Screening crystals of space group Pmma for a given bulk modulus

This section identifies which of 13 crystals of space group Pmma reaches a bulk modulus of 137 GPa to within 7 GPa. Each candidate is calculated in turn with PET-MAD-S 1.6 in UPET. Earlier calculations give the mean nearest-neighbour distance for every candidate, as listed in the following table.

```
candidate  mean nearest-neighbour distance (Å)
SiGe                                      2.38
Cu3AuSn4                                  2.65
ZrTaV4                                    2.66
GeSn                                      2.60
MgHfZn4                                   2.68
TiNbSi4                                   2.50
HfWO5                                     1.92
VMoC2                                     2.13
VWB4                                      1.93
NbWCO                                     2.12
IrMoO5                                    1.88
CuPdSn2                                   2.69
NbWAsC                                    2.27
```

Earlier results for crystals of space group Pmma show that those with a larger mean nearest-neighbour distance mostly have a lower bulk modulus. This guides the choice of candidates.

VMoC2 is calculated first and gives a bulk modulus of 262 GPa. Being above the target, the result calls for a larger mean nearest-neighbour distance. The next candidate, ZrTaV4 at 2.66 Å, gives 137 GPa. This crystal meets the target, and no further candidates are examined.